Find which of 15 crystals that contain gallium has an effective electron mass within 0.01 mₑ of 0.15 mₑ. Each candidate is calculated in turn, using PBEsol+D3(BJ) in GPAW. All structures were first relaxed using PBEsol. For reference, earlier calculations provide the band gap of every candidate:

```
candidate        structure  band gap (eV)
AlGa2InO6               R3           2.66
Al6GaBN8                Pm           3.78
AlGa2InS6               R3           1.04
AlGaInAs3             Imm2           0.47
AlGa3O6                 Cm           2.66
AlGa2In2As4P            Cm           0.45
AlGaIn2S6            P-6m2           0.35
AlGa2In2As2P3           Cm           0.87
Al2GaN3               Immm           2.67
AlGa2SbAs2            Imm2           0.43
AlGaInN3              Imm2           1.19
AlGaIn2S6               R3           0.90
Al2GaAs2P             P3m1           1.17
GaP            zinc blende           1.53
AlGa2In2As3P2           Cm           0.62
```

Earlier results for crystals that contain gallium show that those with a larger band gap mostly have a larger effective electron mass. This guides the choice.

Candidate 1 is GaP, with an effective electron mass of 0.31 mₑ.

Above target, so the next candidate has a smaller band gap. This is AlGa2SbAs2, at 0.43 eV, giving 0.04 mₑ.

The linear estimate for the band gap is about 0.88 eV. The nearest candidate left is AlGa2In2As2P3 (0.87 eV), giving 0.07 mₑ.

Too low, so AlGaInN3 is tried next, with its larger band gap of 1.19 eV. Result: 0.15 mₑ.

The result agrees with the target of 0.15 mₑ within the tolerance, so this is the crystal sought.